For TaWMo (P3m1), we searched for the thickness of a film with (11-20) faces at which the density of states near the Fermi level equals 0.988 states/eV per atom to within 0.030 states/eV per atom, using PBE as implemented in Quantum ESPRESSO. Only the settings 4.5, 6.8, 9.1 and 11.3 Å are accessible in these calculations.

Starting at 9.1 Å, we obtain 0.730 states/eV per atom.

The value is below the target. Since one run alone cannot tell us which way to go, we tried 6.8 Å next and obtained 0.988 states/eV per atom.

This value is close enough to the target of 0.988 states/eV per atom, and no further runs are needed.